# Screening crystals with the wurtzite structure for a target lattice thermal conductivity at 300 K

One of 11 crystals with the wurtzite structure is wanted with a lattice thermal conductivity at 300 K of 33 W/(m K), within 3 W/(m K). Candidates are calculated one at a time with PET-OMat-S, using UPET 0.3.1.

The table below gathers the transverse speed of sound of each candidate, taken from earlier calculations.

| candidate | transverse speed of sound (km/s) |
|---|---|
| InSb | 1.89 |
| InN | 2.89 |
| MgTe | 1.80 |
| MgS | 2.96 |
| ZnO | 2.83 |
| AlP | 4.48 |
| ZnSe | 2.30 |
| InAs | 2.17 |
| GaSb | 2.28 |
| ZnS | 2.95 |
| ZnTe | 1.97 |

In earlier calculations on crystals with the wurtzite structure, a higher transverse speed of sound has mostly been accompanied by a higher lattice thermal conductivity at 300 K, which gives the search a sensible direction.

The search starts with AlP, which gives 80 W/(m K). Being too high, the result points towards a lower transverse speed of sound, so MgS is tried next. Its transverse speed of sound is 2.96 km/s, and it yields 34 W/(m K). The result sits close enough to the target to settle the matter, and the search ends with this crystal after two runs.